I sought, among 12 crystals that contain aluminium, a crystal with a mean nearest-neighbour distance of 2.490 Å within 0.006 Å. The mean nearest-neighbour distance was computed with GFN1-xTB in tblite, one candidate at a time.

The following table shows the mean atomic mass for each candidate, known in advance.

```
candidate           mean atomic mass (u)
Al6AsP5 (Pmm2)                     32.64
AlGa5As6 (P3m1)                    68.76
AlGa4As5 (Cm)                      68.05
Al5GaAs3P3 (Cm)                    43.53
AlB3As2P2 (R3m)                    33.90
AlGa2InP4 (Aem2)                   50.64
Al3In2As4N (R3m)                   62.43
GaAlAs2 (R-3m)                     61.64
Al2GaInAsP3 (Amm2)                 50.79
AlGa2In2As5 (R3m)                  77.07
Al3GaIn6P10 (C2)                   57.47
Al3InAsP3 (Amm2)                   45.45
```

Earlier results for crystals that contain aluminium show that those with a higher mean atomic mass mostly have a larger mean nearest-neighbour distance. I use this to guide the choice of the next candidate.

For Al3In2As4N, the first candidate, I obtain 2.343 Å. As the value is too low, I went on to AlGa2In2As5, whose mean atomic mass of 77.07 u is higher. The calculation gives 2.487 Å. This crystal is the one sought, and two runs were enough to find it.